**Searching among crystals that contain boron for a crystal with a prescribed volume per atom**

Which of 11 crystals that contain boron has a volume per atom of 9.2 Å³, to within 0.2 Å³? To answer this, the volume per atom is calculated candidate by candidate with RPBE+D3(BJ), using VASP.

The table below gives the known mean atomic mass of all candidates.

| candidate | mean atomic mass (u) |
|---|---|
| BPO4 (I-4) | 18 |
| BP (zinc blende) | 21 |
| MgB2 (P6/mmm) | 15 |
| BAs (Pmmm) | 43 |
| BN (wurtzite) | 12 |
| ZrB2 (P6/mmm) | 38 |
| BN (P6_3/mmc) | 12 |
| HfB2 (P6/mmm) | 67 |
| BN (R3m) | 12 |
| HfB (rock salt) | 95 |
| TiB2 (P6/mmm) | 23 |

For crystals that contain boron, earlier results indicate that a higher mean atomic mass mostly comes with a larger volume per atom, so the next candidate is picked accordingly. As the first candidate we take MgB2. Its volume per atom comes out at 8.4 Å³. The result is below the target, so we continue with TiB2, a candidate with a higher mean atomic mass (23 u), and obtain 7.5 Å³. Contrary to the guiding rule, TiB2 moved the result away from the target, indicating that more than the mean atomic mass is involved. We continue with the remaining candidates. Because the last result is too low, we move to BAs, whose mean atomic mass of 43 u is higher. The calculation yields 13.7 Å³. Since the result lies above the target, we turn to a crystal with a lower mean atomic mass, namely ZrB2 at 38 u. It gives 9.1 Å³. Since the value falls inside the tolerance, the search ends here with this crystal as the one sought.